Finding the strain along a shortest lattice vector under uniaxial stress that gives BiSbSe3 (single layer) the wanted ionisation energy

The aim was to find the strain along a shortest lattice vector under uniaxial stress at which BiSbSe3 (single layer) has an ionisation energy of 5.710 eV, to within 0.003 eV, using PBE calculations in VASP 6.6.1. The available runs are restricted to -2, -1, 0, +1 and +2 %, and intermediate settings were not computed.

Starting at 0 %, we obtain 5.698 eV.

As the result is too low and the direction is not yet known, a second run at +2 % followed, giving 5.710 eV.

The target, 5.710 eV, is thus reached within the tolerance after two runs, and the search ends.